We looked for a crystal with a minimum direct gap of 0.398 eV, within 0.070 eV, among 11 crystals that contain aluminium. Each candidate was calculated in turn with rSCAN in GPAW 26.7.0.

Earlier calculations had already given the mean nearest-neighbour distance for every candidate. These values are collected below.

```
candidate     structure  mean nearest-neighbour distance (Å)
AlBPN              P3m1                                1.769
LiAlSi     half-Heusler                                2.562
AlGa2BN4             Pm                                1.749
Al2InSbP2         I-4m2                                2.475
AlBSbP             P3m1                                2.162
AlGa3P4            P3m1                                2.369
AlGaSe2          I4/mcm                                2.574
AlGa2As3          I-4m2                                2.457
Al2AsP              R3m                                2.393
AlInAs2            P3m1                                2.504
AlGa2N3           I-4m2                                1.928
```

The selection was guided by earlier results for crystals that contain aluminium, in which the minimum direct gap was mostly smaller where the mean nearest-neighbour distance was larger.

The first crystal calculated was AlInAs2. Its minimum direct gap came out at 1.052 eV. The result exceeded the target, and a candidate with a larger mean nearest-neighbour distance was chosen, AlGaSe2 at 2.574 Å. This gave 0.377 eV. This crystal matched the target, and the search was complete after two runs.